# Locating a target value of work function among films that contain zinc

We sought, among 10 films that contain zinc, a crystal with a work function of 4.288 eV, within 0.070 eV. The work function was calculated for one candidate at a time with PBE in Quantum ESPRESSO 7.5. For reference, the values of mean nearest-neighbour distance obtained in earlier calculations are summarised below for all candidates.

| candidate | crystal structure | film | mean nearest-neighbour distance (Å) |
|---|---|---|---|
| ZnPd3(0001) | P6_3/mmc | 6.8 Å | 2.732 |
| Zn2NiCu(110) | P4/mmm | 3.8 Å | 2.471 |
| ZnAl2(0001) | – | 7 Å, Al at the surface | 2.633 |
| ZnBe3O4(010) | Amm2 | 10.2 Å | 1.629 |
| BaHfZn2(110) | P4/mmm | 9.9 Å | 2.937 |
| LaZn2InAs(100) | P4/nmm | 4.7 Å | 2.799 |
| Hf4ZnSi(100) | I422 | 6.6 Å | 2.708 |
| ZnO(110) | rock salt | 13.8 Å | 2.103 |
| Zn3Ag2(10-10) | – | 12 Å, Ag at the surface | 2.656 |
| Mn2ZnAl(110) | P4/mmm | 5.8 Å | 2.605 |

Previous results for films that contain zinc show a general tendency for the work function to be smaller when the mean nearest-neighbour distance is larger, and candidates were chosen with this in mind.

We began with ZnO(110), obtaining a work function of 5.143 eV.

This is too high, so a crystal with a larger mean nearest-neighbour distance was chosen next: Zn2NiCu(110), with a mean nearest-neighbour distance of 2.471 Å. It gives 4.321 eV.

This is the crystal sought, identified after two runs.